Calculations with CHGNet 0.3.0 in the chgnet package are made one candidate at a time to find which of 11 crystals of space group R-3m has a longitudinal speed of sound of 5.364 km/s, within 0.100 km/s. Known values of mean atomic mass for all candidates are given below.

<table>
<tr><th>candidate</th><th>mean atomic mass (u)</th></tr>
<tr><td>TiTaO4</td><td>48.8</td></tr>
<tr><td>Mn3Co2O5</td><td>36.3</td></tr>
<tr><td>Pt</td><td>195.1</td></tr>
<tr><td>CdNiO2</td><td>50.8</td></tr>
<tr><td>Co3CuPd4O8</td><td>49.6</td></tr>
<tr><td>Li4Co3RuO8</td><td>27.1</td></tr>
<tr><td>GaP</td><td>50.3</td></tr>
<tr><td>Y2C</td><td>63.3</td></tr>
<tr><td>Ni3Cu2SbO8</td><td>39.5</td></tr>
<tr><td>HfGeO4</td><td>52.5</td></tr>
<tr><td>NiCu5O8</td><td>36.0</td></tr>
</table>

Among crystals of space group R-3m, those with a higher mean atomic mass have mostly had a lower longitudinal speed of sound in earlier results, and the search uses this as a guide. The first candidate is Co3CuPd4O8, with a calculated longitudinal speed of sound of 5.092 km/s. With the result too low, the search turns to a lower mean atomic mass. Mn3Co2O5, with 36.3 u, gives 5.339 km/s. This lies inside the tolerance, which identifies this crystal as the one sought.